The question was at which shear strain between [001] and [110] the minimum direct gap of MgS (rock salt) reaches 3.482 eV, within 0.020 eV. We answered it with PBE calculations in FLEUR MaX-R8.1. Calculations could be set up at 0, +1.8, +3.6 and +5.4 % and at no other settings.

At 0 %, the first calculation gave 3.601 eV. After the first run at the end of the range gave too high a value, the only settings left were on one side of it. We ran +3.6 % next. The result was 3.420 eV. The last two runs, joined by a straight line, pointed to about +2.4 %. The next run was at +1.8 %, the nearest available setting, and gave 3.516 eV. The search ended without a match. The target of 3.482 eV lay between the results for +1.8 % and +3.6 %, which are adjacent settings, yet both missed the tolerance. +1.8 % came closest at 3.516 eV. Linear interpolation put the target at about +2.4 %.